### Effective hole mass among crystals that contain tellurium

For 13 crystals that contain tellurium, the effective hole mass is not yet known. The crystal that reaches 0.368 mₑ, within 0.020 mₑ, is located by calculating the candidates successively with PBE in FLEUR MaX-R8.1. Before these calculations, the structures were relaxed with a different method, PBEsol.

For each of the candidates, the band gap is already known from previous calculations and is shown below.

| candidate | structure | band gap (eV) |
|---|---|---|
| GaInTe5 | I-4 | 0.816 |
| PbTe | rock salt | 0.715 |
| Na2Te | antifluorite | 2.132 |
| NaMgCuTe2 | P-4m2 | 1.083 |
| NaSbTeSe | P3m1 | 0.371 |
| GeTeO4 | Cmmm | 0.515 |
| Mg3Te2Se | P-3m1 | 0.496 |
| MgZnTe2 | P-4m2 | 1.627 |
| ZnCd2Te2Se | P3m1 | 0.449 |
| MgCd2Te3 | P3m1 | 1.148 |
| K2Ag2TeSe | P4mm | 0.628 |
| K2TeCl6 | Fm-3m | 2.448 |
| Be2TeSe | P-4m2 | 1.840 |

Among crystals that contain tellurium, a larger band gap has generally gone together with a larger effective hole mass in earlier results, and the search makes use of this.

Starting with NaSbTeSe, one obtains an effective hole mass of 0.089 mₑ. This is too low, so a crystal with a larger band gap is taken next: GaInTe5, whose band gap is 0.816 eV. It gives 0.303 mₑ. A straight line through the last two results places the target at a band gap of about 0.951 eV. Of the remaining candidates, NaMgCuTe2 comes nearest (1.083 eV), and it gives 0.370 mₑ. Since this result is within the tolerance, the crystal in question is the one looked for.